This search concerns LiAgO (I4/mmm): which share of O replaced by S gives a volume per atom of 16.113 Å³, within 0.500 Å³? Each run is a SevenNet-0 calculation in SevenNet. The settings available for the runs are 0, 25, 50, 75 and 100 %, and no others.

The first run, at 0 %, gives 13.904 Å³. The value from the first run, made at the extreme setting, is too low. With only one direction left, we take 25 % next. The result is 16.163 Å³. The value lies within the tolerance of the target, so no further runs are needed.